Search among crystals that contain tin for a target bulk modulus

This report covers a search among 12 crystals that contain tin for a bulk modulus of 144 GPa within 5 GPa. Each candidate is calculated separately with SevenNet-0 in SevenNet. The candidates and their formation energies, as obtained in earlier calculations, are listed here.

```
candidate               formation energy (eV/atom)
TiSn3Te8 (R-3m)                              −0.33
Mg6ZnSn (P4/mmm)                             −0.07
Ba4Zr2SnPbO12 (I4/mmm)                       −2.63
Si4Ge3Sn3 (Imm2)                              0.08
ZrHfSnO6 (P3m1)                              −2.75
GeSn4C3 (P-43m)                               0.79
Si3Sn6Pb (Cm)                                 0.18
Mg2SiSnN4 (Pc)                               −0.80
ZrSnPb2O6 (P4/mmm)                           −1.91
ErHgSn (half-Heusler)                        −0.43
Cu3Ag6Pd3Sn4 (Cm)                            −0.14
SrSn2PbO6 (P4/mmm)                           −1.81
```

For crystals that contain tin, earlier results link a higher formation energy to a mostly lower bulk modulus. The next candidate is chosen on that basis.

1. Mg6ZnSn is calculated first and gives 40 GPa.
2. Since the result is below target, ZrSnPb2O6 is chosen for its lower formation energy of −1.91 eV/atom. It gives 155 GPa.
3. Fitting a straight line to the last two results gives a formation energy near −1.73 eV/atom. SrSn2PbO6, with −1.81 eV/atom, is closest among those left and returns 144 GPa.

The value agrees with 144 GPa within tolerance, which identifies this crystal as the one being searched for.